Among 16 films that contain boron, which one reaches an electron affinity of 4.235 eV within 0.070 eV? r2SCAN calculations in VASP test one candidate at a time. Before these calculations, the structures had been relaxed with PBEsol. The band gap of each candidate is known from earlier calculations and is listed below.

```
candidate           crystal structure                     film  band gap (eV)
AlB2N3(100)                     I-4m2                    8.1 Å           1.80
AlB2Sb2As(11-20)                 P3m1                    7.6 Å           0.60
B6As(0001)                       R-3m                    7.9 Å           1.49
AlBAsN(010)                        Cm                    5.3 Å           1.70
Al2B2PN3(010)                      Cm                    4.0 Å           0.96
GaBSb2(11-20)                     R3m                    8.0 Å           0.44
BN(11-20)                    wurtzite                    8.9 Å           4.41
Al5B2N7(110)                        –   11 Å, B at the surface           1.74
InBP2(11-20)                      R3m                    7.3 Å           0.75
AlBSbAs(11-20)                    R3m                    7.7 Å           0.78
BP(110)                   zinc blende                    9.6 Å           0.75
AlB2PN2(100)                     Imm2                    5.3 Å           0.58
Al3In2B5N10(11-20)                  –   7 Å, In at the surface           0.93
BAs(110)                            –  14 Å, As at the surface           0.55
AlBAs2(11-20)                     R3m                    3.7 Å           1.79
B4As3N(110)                         –   14 Å, N at the surface           0.17
```

The search is guided by a trend seen in earlier results for films that contain boron: where the band gap is larger, the electron affinity is mostly smaller.

1. For the first candidate, B4As3N(110), the electron affinity comes out as 4.545 eV.
2. Too high, so the search moves to a larger band gap. The choice is AlB2Sb2As(11-20), with 0.60 eV, which gives 4.444 eV.
3. A straight line through the two latest results gives about 1.49 eV for the band gap. The nearest candidate left, B6As(0001) at 1.49 eV, gives 4.210 eV.

The result lies within the tolerance, so this crystal is the one sought. The search took three runs.